Tuning the maximum zone-centre phonon frequency without LO shift of InAlN2 (P3m1) by strain along [0001] under uniaxial stress

Calculations with PBEsol, carried out in VASP 6.6.1, are used to find the strain along [0001] under uniaxial stress at which InAlN2 (P3m1) has a maximum zone-centre phonon frequency without LO shift of 719 cm⁻¹, to within 1 cm⁻¹. At settings other than -1.5, -0.75, 0, +0.75 and +1.5 %, no runs could be done.

The search begins at 0 %, where the result is 707 cm⁻¹. This value is too low. Since a single run does not indicate in which direction to proceed, a second run is made at −0.75 %. It gives 713 cm⁻¹. A straight line fitted through the two latest points meets the target near −1.50 %. The closest setting available, −1.5 %, yields 719 cm⁻¹. This lies within the tolerance, and the search ends after three runs.